We have been working through 11 crystals of space group P-6m2 to find one with a density of 6.989 g/cm³, within 0.200 g/cm³, by calculating the density of each candidate in turn with PET-MAD-S 1.6 in UPET. The mean atomic mass of every candidate is already known and is listed in the table below.

| candidate | mean atomic mass (u) |
|---|---|
| Lu2AlAs3 | 100 |
| K6BiSb | 71 |
| Al2CuAg | 56 |
| Hf6AlSiC4 | 98 |
| BaLiP | 58 |
| BiSbTe4 | 140 |
| In6BiSb | 127 |
| YNbSN2 | 48 |
| SnPbBi2 | 186 |
| La2HfS2N2 | 78 |
| V6BiSb | 80 |

Since earlier work on crystals of space group P-6m2 found that a higher mean atomic mass usually accompanies a higher density, the candidates were chosen with this in mind.

We began with Al2CuAg and obtained a density of 6.245 g/cm³.

That was lower than wanted, so the search continued with La2HfS2N2, which has a higher mean atomic mass at 78 u. Its result was 6.439 g/cm³.

Following a straight line through the previous two results, we looked for a mean atomic mass near 140 u. The best match left was BiSbTe4, with 140 u, and it gave 7.105 g/cm³.

With this result the sought crystal had been found, and no further candidates were examined.